## Which biaxial strain in the (0001) plane brings Zn4CdS5 (P3m1) to the target in-plane stress?

Here we search for the biaxial strain in the (0001) plane at which the in-plane stress of Zn4CdS5 (P3m1) equals 2.71 GPa to within 0.30 GPa, using r2SCAN in VASP. The workflow supports runs at -2, -1, +1 and +2 % and at no other settings.

The starting point is -2 %, with a result of -2.98 GPa.

So far the result is too low. We know that more stretching needs more tensile stress, and that points the search toward +1 %. The run with +1 % gave 1.30 GPa.

A straight line through the last two runs reaches the target at about +2.0 %. The nearest available setting is +2 %, which gives 2.54 GPa.

With that, the result is within the tolerance and the search is done.

Below is the full list of runs described so far, in the order in which they were made.

```
strain (%)  in-plane stress (GPa)
-2                          -2.98
1                            1.30
2                            2.54
```